For LaTiSO2 (P4/mmm), the question is which pressure brings the density to 5.72 g/cm³ within 0.01 g/cm³. Calculations with PET-OMat-S in UPET were used to find out. For this part of the report, the only settings that could be modelled were 0, 2, 4, 6 and 8 GPa.

The search began with a run at 0 GPa, giving 5.42 g/cm³. It is known that pressure raises the density. As the result up to this point was too low, this pointed towards 2 GPa, which gave 5.50 g/cm³. A linear estimate based on the last two runs gives about 7.5 GPa. The nearest available setting is 8 GPa, and there the result is 5.72 g/cm³. As this falls within the tolerance, no further runs were needed.

For reference, every run is summarised in the following table in the order it was performed.

```json
[
  {"pressure (GPa)": 0, "density (g/cm³)": 5.42},
  {"pressure (GPa)": 2, "density (g/cm³)": 5.50},
  {"pressure (GPa)": 8, "density (g/cm³)": 5.72}
]
```